Pressure needed for a given lattice parameter a in Si7Ge3 (R3m)

Question: at which pressure does the lattice parameter a of Si7Ge3 (R3m) reach 3.9294 Å, within 0.0040 Å? Calculations with PBE in GPAW answer it. The accessible settings are limited to 0, 1.5, 3 and 6 GPa.

The first run, at 3 GPa, gives 3.8853 Å. 0 GPa is chosen next, because the value is too low and pressure usually shortens the lattice parameters. It gives 3.9302 Å.

This lies within the tolerance of the target, so no further run is needed. Total: two runs. By interpolation, the setting for exactly 3.9294 Å is about 0.05 GPa.